The question is which strain along [001] under uniaxial stress brings the transverse strain of AlIn5P6 (P-4m2) to -0.9 %, within 0.1 %. It is answered with MACE-MPA-0 in MACE. Values are available at -2.4, -1.2, +1.2 and +2.4 %. Other settings have no entries.

The search begins at +1.2 %, with a result of -0.5 %. So far the result is too high. We know that a crystal that is stretched in one direction usually shrinks across it. This points to +2.4 %, which gives -0.9 %. This is close enough to -0.9 %. The search is complete.